Locating the share of Se replaced by S at which PbSe (rock salt) attains a given lattice parameter a

At which share of Se replaced by S does the lattice parameter a of PbSe (rock salt) come to 6.036 Å, to within 0.010 Å? This question is addressed through PET-OMAD-S calculations carried out in UPET 0.3.1. The runs are restricted to 0, 25, 50, 75 and 100 %, and no other settings are available.

The initial run was made at 50 % and produced 6.008 Å. The result lies below the target. Since one run alone does not indicate the direction of change, a further calculation was performed at 75 %. It gave 5.957 Å.

A linear estimate from the last two results places the target at about 36 %. The run was made at 25 %, the closest setting available, and yielded 6.057 Å. Between the neighbouring settings 25 % and 50 % the result passes the target of 6.036 Å, yet neither setting lies within the tolerance. The nearest result is that of 25 %, namely 6.057 Å. Interpolating linearly, the target would be reached at roughly 36 %.